**Which of the crystals of space group Cmm2 has the wanted volume per atom: work so far**

This search covers 9 crystals of space group Cmm2. The aim is a volume per atom of 28.69 Å³, with a tolerance of 0.70 Å³, and the volume per atom is computed with PBEsol in Quantum ESPRESSO for one candidate at a time.

Below is the mean atomic mass of each candidate, which is available before any of the new calculations.

| candidate | mean atomic mass (u) |
|---|---|
| NbAg3Te2S2 | 92.0 |
| TiIrW2O8 | 61.3 |
| TiSiSn2O8 | 36.8 |
| CdPb3Te2S2 | 131.7 |
| MnCrN2F2 | 28.8 |
| AlW | 105.4 |
| Hf2TiNbO8 | 52.1 |
| Nb2VWO8 | 45.7 |
| TaCu3Se2S2 | 74.2 |

Within crystals of space group Cmm2, earlier results link a higher mean atomic mass to a larger volume per atom in most cases. This relation shapes the choice of candidates.

A first run for TiIrW2O8 yields 10.87 Å³.

Too low. We therefore moved to a higher mean atomic mass and took CdPb3Te2S2, with 131.7 u. It yields 28.29 Å³.

This is within the tolerance, so this crystal is the one sought.